## Finding a crystal with a specified effective electron mass among crystals of four elements

Which of 9 crystals of four elements reaches an effective electron mass of 0.185 mₑ, within 0.020 mₑ? We answer by computing candidates in turn with revPBE in SIESTA. Structural relaxation preceded these calculations and used PBEsol.

Previous calculations provide the minimum direct gap for all candidates. The table below collects them.

```
candidate   structure  minimum direct gap (eV)
In2SiGeO7          Cm                      2.6
TiSnPb2O6        Amm2                      2.3
ScGa4InN6          Cm                      1.8
LaLu2AlO6        I4/m                      2.4
BaHfAl2O6       I-42m                      3.5
Ga4In2AsP5         Cm                      0.8
Sc3AlIn2N6       C2/m                      1.4
Lu2YAlO6         I4/m                      3.1
KAl2TlF8         Cmmm                      6.1
```

The choice of candidates follows a trend in earlier results for crystals of four elements. There, a larger minimum direct gap mostly comes with a larger effective electron mass.

1. Our first candidate, In2SiGeO7, yields 0.303 mₑ.
2. The result is too high. We therefore pick a crystal with a smaller minimum direct gap: TiSnPb2O6, at 2.3 eV. It gives 0.378 mₑ.
3. Against the rule of thumb, TiSnPb2O6 increases the distance to the target. The minimum direct gap is thus not all that counts. Since the value is above the target, we try ScGa4InN6, with a smaller minimum direct gap of 1.8 eV. This gives 0.183 mₑ.

With this result inside the tolerance, the search identifies this crystal and stops.